**How the biaxial strain in the (0001) plane is chosen to give LaYCl6 (P-6) a wanted band gap**

Here it is shown how the biaxial strain in the (0001) plane can be found at which the band gap of LaYCl6 (P-6) equals 4.432 eV to within 0.004 eV. Each run is a calculation with r2SCAN in VASP. Calculations can be run only at the following settings: 0, +1, +2 and +3 %.

The first run is made at 0 %, and a value of 4.498 eV is obtained. The first run was made at an end of the range, and the value obtained was too high. Only the settings on one side therefore remain, so +1 % is tried next. It gives 4.463 eV. The next setting is found with a straight line through the last two runs, which meets the target at about +1.9 %. At +2 %, the nearest setting available, a value of 4.432 eV is obtained. The difference from the target, 4.432 eV, is now within the tolerance, so the search can be ended.